To find which of 10 crystals of space group P31m reaches a minimum optical phonon frequency of 64 cm⁻¹, to within 5 cm⁻¹, the candidates go through PBEsol calculations in VASP one at a time.

From earlier calculations, the mean nearest-neighbour distance of each candidate is already known:

| candidate | mean nearest-neighbour distance (Å) |
|---|---|
| Cd6TeSe3S2 | 2.5903 |
| B6Sb5P | 2.1256 |
| Mg3Zn2CdSe6 | 2.5000 |
| Al2Ga3InN6 | 1.9307 |
| Cd6TeS5 | 2.5464 |
| Si5SnC6 | 1.9052 |
| MgZn5O6 | 1.9719 |
| Sc2Al3InN6 | 1.9440 |
| Sc3Al2InN6 | 1.9777 |
| Hg6TeS5 | 2.5713 |

The search is guided by earlier results for crystals of space group P31m, in which a larger mean nearest-neighbour distance usually came with a lower minimum optical phonon frequency. Calculated first, Al2Ga3InN6 yields a minimum optical phonon frequency of 132 cm⁻¹. Since the result is too high, the search turns to B6Sb5P, whose mean nearest-neighbour distance is larger at 2.1256 Å. Its result is 97 cm⁻¹. The value is above the target, so the next choice is Mg3Zn2CdSe6, with a larger mean nearest-neighbour distance of 2.5000 Å, and it gives 46 cm⁻¹. Across three runs, the results and the guiding rule narrowed the likely mean nearest-neighbour distance of the wanted crystal to between 2.1256 Å and 2.5000 Å. Yet the list of untried candidates holds none in that range. The search therefore closes with Mg3Zn2CdSe6 as the closest result, at 46 cm⁻¹.